# Tuning the minimum direct gap of AlN (zinc blende) by biaxial strain in the (001) plane

Using the unnamed code with PBEsol, runs at several values of the biaxial strain in the (001) plane are made until the minimum direct gap of AlN (zinc blende) is within 0.010 eV of 4.139 eV. Runs are available only at the following settings: -1.6, -0.8, 0, +0.8 and +1.6 %.

The first run, at 0 %, gives 4.059 eV. The value is below the target, and a single run cannot tell the direction. A second run at +1.6 % gives 3.849 eV. A linear estimate from the last two runs points to about -0.61 %. The run is made at -0.8 %, the nearest available setting, and yields 4.099 eV. The last step went the right way but not far enough, so the next run goes further, to -1.6 %. It gives 4.139 eV. The result lies within the tolerance, and the search is finished.

The following table gathers every run described so far, listed in the order they were done.

```
strain (%)  minimum direct gap (eV)
0                             4.059
1.6                           3.849
-0.8                          4.099
-1.6                          4.139
```